We searched for the biaxial strain in the (100) plane that brought the mean nearest-neighbour distance of Na6Sn2S7 (C2/c) to 2.5767 Å, within 0.0008 Å, using PBE calculations performed with VASP 6.6.1. The grid of settings comprised -2.25, -1.5, -0.75 and 0 % only.

The first run, at 0 %, gave 2.5876 Å.

The run so far had given a value that was too high. The next setting, -1.5 %, was taken on the side indicated because stretching a crystal usually moves its atoms apart. It yielded 2.5772 Å.

This was within the tolerance, and the search ended.